For GaIn2Sb3 (P3m1), the biaxial strain in the (0001) plane is to be found at which the volume per atom equals 34.934 Å³ within 0.070 Å³. Runs are made with MACE-MPA-0 in MACE 0.3.16. Runs are limited to the following settings: 0, +1, +2 and +3 %.

The initial run is carried out at +3 % and gives 35.461 Å³. So far the value is too high. It is known that stretching a crystal usually gives it more volume, and the search is therefore moved to +1 %, where 34.489 Å³ results.

A linear estimate from the last two results places the target near +1.9 %. The closest setting available is +2 %, which yields 34.974 Å³. Agreement with the target within the tolerance is reached, and the search is closed, three runs having been made.